Finding the pressure at which HfPbSO2 (P4/mmm) reaches a chosen lattice parameter a

The aim is a lattice parameter a of 4.00 Å for HfPbSO2 (P4/mmm), within 0.01 Å, by changing the pressure. Each setting was calculated with PET-OMAD-S, using UPET 0.3.1. Since the calculations can only be done at 0, 3, 6 and 12 GPa, the question really comes down to which of these settings gets closest.

At 6 GPa, the starting point, the result is 4.04 Å. The current result is too high, and pressure usually shortens the lattice parameters. Putting those two together, the next setting to try was 12 GPa. It gave 4.00 Å. Since this is within the tolerance, the search is finished, with two runs in total.